## Search among films with (11-20) faces for a wanted ionisation energy

Question: which of 11 films with (11-20) faces has an ionisation energy of 5.24 eV, within 0.03 eV? The ionisation energy is calculated for one candidate at a time with PBEsol in SIESTA. The crystal structures were relaxed beforehand with r2SCAN. Candidates and their band gap from prior calculations:

```
candidate,crystal structure,film,band gap (eV)
Zn4HgTe5(11-20),R3m,8.7 Å,1.65
ScInO3(11-20),P3m1,11.8 Å,2.13
Al2SbP(11-20),P3m1,10.2 Å,0.99
AlGa3InP5(11-20),R3m,5.9 Å,0.52
BaHfAs2(11-20),R-3m,8.0 Å,0.31
In3AsP2(11-20),P3m1,6.3 Å,0.61
MgZnO2(11-20),R3m,9.7 Å,2.00
B2PN(11-20),R3m,8.7 Å,0.20
Ga4BSb2As3(11-20),R3m,8.0 Å,0.62
Ga2In3Sb2As3(11-20),R3m,6.5 Å,0.35
MgPbSeS(11-20),P-6m2,9.9 Å,1.07
```

Among films with (11-20) faces, those with a larger band gap have mostly had a higher ionisation energy in earlier results. The choice follows this trend. First run on Ga2In3Sb2As3(11-20): 4.80 eV. Being below the target, this result points to a crystal with a larger band gap. Al2SbP(11-20), whose band gap is 0.99 eV, gives 4.82 eV. Since the value is below the target, MgPbSeS(11-20) follows, with its larger band gap of 1.07 eV. It gives 5.16 eV. A larger band gap should raise the result. Candidate Zn4HgTe5(11-20) (1.65 eV) gives 5.24 eV. Search complete after four runs: Zn4HgTe5(11-20), with 5.24 eV.